# Which of the crystals of space group R3m that contain carbon has the wanted Debye temperature

There are 12 crystals of space group R3m that contain carbon to choose from. We want one with a Debye temperature of 361 K, give or take 10 K. We calculate one candidate at a time with SevenNet-l3i5 in SevenNet 0.13.0.

The mean atomic mass of each candidate is already known. It is listed below.

| candidate | mean atomic mass (u) |
|---|---|
| NbSiC2 | 36.25 |
| ZrVWC2 | 70.01 |
| Si3GeSn2C4 | 44.23 |
| Ti5AlSiC3 | 33.04 |
| HfTaSiC | 99.88 |
| ZrNbC | 65.38 |
| HfVSiC | 67.38 |
| TiSi4C5 | 22.03 |
| ZrNbSiC | 56.06 |
| TiCrAsC | 46.70 |
| HfNbSiC | 77.87 |
| Hf2TiNb2C5 | 65.07 |

Among crystals of space group R3m that contain carbon, a higher mean atomic mass mostly goes with a lower Debye temperature. This is known from earlier results. It guided my choice. First we calculate ZrNbSiC. It gives 490 K. Since the result is too high, we look for a higher mean atomic mass. HfNbSiC has 77.87 u. Its result is 413 K. From the last two results, a straight line suggests a mean atomic mass near 92.60 u. We take HfTaSiC, whose mean atomic mass is 99.88 u. The result is 359 K. This is within the tolerance. So this crystal is the one, found after three runs.